Using SIESTA with LDA, the search determines the biaxial strain in the (001) plane at which the mean nearest-neighbour distance of AgF (CsCl type) equals 2.512 Å, within a tolerance of 0.001 Å. The available settings are -2, -1, 0, +1 and +2 %, and runs at any other setting are not possible.

At +2 %, the starting point, the result is 2.540 Å. The value obtained so far is too high. Because stretching a crystal usually moves its atoms apart, the search moves to +1 %, which gives 2.532 Å. Continuing in the same direction, which proved correct but insufficient, the run at 0 % yields 2.524 Å. The last step moved the value in the right direction but not far enough, so the next run goes further, to −2 %, and gives 2.513 Å. Since the result falls inside the tolerance, the search is complete after four runs.